The pressure at which TaNbSi2 (R-3m) reaches the wanted density

For TaNbSi2 (R-3m), we want a density of 8.267 g/cm³ (within 0.040 g/cm³) and ask which pressure gives it. Calculations with PBEsol in VASP 6.6.1 were used to find out. Our choice was restricted to the settings we could actually run, which were 0, 5, 10 and 20 GPa.

The run at 5 GPa comes out at 8.498 g/cm³. Since pressure raises the density and our value was too high, it made sense to try 0 GPa next. That run gave 8.260 g/cm³. That lies within the tolerance of the target, so no more runs are needed.